Target: a band gap of 2.39 eV for BSbO4 (I-4), within 0.04 eV. Setting: thickness of a film with (100) faces. Method: LDA in CP2K. The available settings are limited to 4.8, 7.2, 9.6 and 12 Å.

Run one is at 7.2 Å and comes out at 2.60 eV. That is above the target, and a single run does not show which way to move, so a second run is made at 12 Å. It gives 2.37 eV. Close enough to 2.39 eV, so no further runs are needed.